**Searching point defects in crystals that contain antimony for a given change in volume per atom**

This page records a search among 12 point defects in crystals that contain antimony for a change in volume per atom of -1.64 % (tolerance 0.20 %). Each candidate was calculated individually with PET-OMAD-S as implemented in UPET.

The distance to the site's neighbours of each candidate is known from earlier calculations and is listed in the table below.

<table>
<tr><th>candidate</th><th>crystal structure</th><th>defect</th><th>mean distance to neighbours (Å)</th></tr>
<tr><td>Al2Ga3SbAs4</td><td>R3m</td><td>25% Se</td><td>2.52</td></tr>
<tr><td>BiSb3</td><td>R3m</td><td>Ga-doped, cell of 28 atoms</td><td>2.97</td></tr>
<tr><td>BiSb3Te5Se</td><td>P1</td><td>Br-doped, cell of 30 atoms</td><td>3.21</td></tr>
<tr><td>Ga3SbAs2</td><td>P3m1</td><td>5.56% C</td><td>2.06</td></tr>
<tr><td>In2SbAs</td><td>P-4m2</td><td>Sn-doped, cell of 32 atoms</td><td>2.74</td></tr>
<tr><td>Cu3SbS4</td><td>I-42m</td><td>25% N</td><td>1.95</td></tr>
<tr><td>LiZnSb</td><td>P6_3mc</td><td>In-doped, cell of 24 atoms</td><td>2.92</td></tr>
<tr><td>In2SbP</td><td>R3m</td><td>25% S</td><td>2.71</td></tr>
<tr><td>Al3SbAs2</td><td>Imm2</td><td>Si-doped, cell of 30 atoms</td><td>2.44</td></tr>
<tr><td>Al2In2Sb3As</td><td>R3m</td><td>Cd-doped, cell of 32 atoms</td><td>2.73</td></tr>
<tr><td>Ga3InSb4</td><td>Amm2</td><td>12.5% Sn</td><td>2.67</td></tr>
<tr><td>AlGa2SbAs2</td><td>Pmn2_1</td><td>Ge-doped, cell of 24 atoms</td><td>2.44</td></tr>
</table>

In earlier results for point defects in crystals that contain antimony, crystals with a larger distance to the site's neighbours have mostly shown a larger change in volume per atom. This observation is used to choose among the candidates. For Br-doped BiSb3Te5Se, the first candidate, the calculated change in volume per atom is 0.55 %. The next candidate is Ga-doped BiSb3, selected for its smaller distance to the site's neighbours of 2.97 Å, since the previous value was too high. Its result is -1.67 %. This crystal meets the target within the tolerance and is the one sought.